Adjusting biaxial strain in the (001) plane to reach a chosen mean nearest-neighbour distance in NbVO5 (Cm)

Using UPET 0.3.1 with PET-OMAD-S, the search determines the biaxial strain in the (001) plane at which the mean nearest-neighbour distance of NbVO5 (Cm) equals 1.7921 Å, within a tolerance of 0.0020 Å. No runs can be made between the listed settings, which are -1.5, 0, +1.5 and +3 %.

The initial run is made at 0 % and returns 1.7669 Å. The latest result is too low. The next setting is taken from the side indicated by the fact that stretching a crystal usually moves its atoms apart, so the search proceeds to +1.5 %, where the value is 1.7780 Å. A straight line through the last two runs reaches the target at about +3.4 %. The nearest available setting is +3 %, which gives 1.7925 Å. This meets the target within the allowed tolerance, and the search ends with three runs in total.